Goal: the thickness of a film with (11-20) faces at which BN (wurtzite) has a minimum direct gap of 2.76 eV, within 0.08 eV. Calculations with PBE in GPAW. All structures had been relaxed with PBEsol before these calculations. Choice of setting is restricted to 3.8, 5.1, 6.4 and 7.6 Å.

First run at 6.4 Å: 4.03 eV. The result is too high. To find the direction, a run at 5.1 Å follows: 3.93 eV. The last step helped but fell short, so 3.8 Å is next, giving 2.72 eV. This is within tolerance, and the search ends after three runs.

Below is every run from this text, in run order.

\begin{tabular}{lr}
\hline
thickness (Å) & minimum direct gap (eV) \\
\hline
6.4 & 4.03 \\
5.1 & 3.93 \\
3.8 & 2.72 \\
\hline
\end{tabular}